Looking among 10 sulfur-doped crystals that contain nitrogen for a maximum gap near the Fermi level of 1.828 eV within 0.080 eV. Maximum gap near the Fermi level is calculated for one candidate at a time, with PBE in GPAW 26.7.0. The distance to the site's neighbours of each candidate is known from earlier calculations.

```json
[
  {"candidate": "Ge3N4", "crystal structure": "I-43d", "defect": "S-doped, cell of 28 atoms", "mean distance to neighbours (Å)": 2.27},
  {"candidate": "SiGeN2O", "crystal structure": "Cm", "defect": "S-doped, cell of 30 atoms", "mean distance to neighbours (Å)": 2.28},
  {"candidate": "Si5GeN8", "crystal structure": "Pm", "defect": "S-doped, cell of 28 atoms", "mean distance to neighbours (Å)": 2.32},
  {"candidate": "Hf3N4", "crystal structure": "I-43d", "defect": "S-doped, cell of 28 atoms", "mean distance to neighbours (Å)": 2.56},
  {"candidate": "BaSi6N8", "crystal structure": "Imm2", "defect": "S-doped, cell of 30 atoms", "mean distance to neighbours (Å)": 2.13},
  {"candidate": "BN", "crystal structure": "wurtzite", "defect": "S-doped, cell of 36 atoms", "mean distance to neighbours (Å)": 1.80},
  {"candidate": "ScAl3N4", "crystal structure": "Pm-3m", "defect": "S-doped, cell of 32 atoms", "mean distance to neighbours (Å)": 2.33},
  {"candidate": "YScInN3", "crystal structure": "Cmcm", "defect": "S-doped, cell of 24 atoms", "mean distance to neighbours (Å)": 2.59},
  {"candidate": "Mg2SiGeN4", "crystal structure": "Pc", "defect": "S-doped, cell of 32 atoms", "mean distance to neighbours (Å)": 2.33},
  {"candidate": "TaNO", "crystal structure": "P2_1/c", "defect": "S-doped, cell of 24 atoms", "mean distance to neighbours (Å)": 2.36}
]
```

Earlier results for sulfur-doped crystals that contain nitrogen show that those with a larger distance to the site's neighbours mostly have a smaller maximum gap near the Fermi level. This guides the choice.

Start with S-doped SiGeN2O. Its maximum gap near the Fermi level is 2.312 eV. To bring the result down, S-doped TaNO was tried, having a larger distance to the site's neighbours of 2.36 Å. It gives 1.691 eV. The result is too low, so S-doped ScAl3N4 follows, its distance to the site's neighbours smaller at 2.33 Å. Result 1.839 eV. That meets the target. The search ends with this crystal after three runs.